The question is at which biaxial strain in the (010) plane the minimum optical phonon frequency of BN (Fmm2) comes to 696.69 cm⁻¹, within 2.00 cm⁻¹. It is settled by optB88-vdW calculations run in SIESTA. Possible settings: -3.6, -2.4, -1.2 and 0 % only.

Starting at 0 %: 713.19 cm⁻¹. -2.4 % comes next, because the first run, made at an extreme setting, gave too high a value and left settings on one side only. Result: 695.43 cm⁻¹. Close enough to 696.69 cm⁻¹, and the search stops here. Interpolated between runs, the point of exactly 696.69 cm⁻¹ lies near -2.23 %.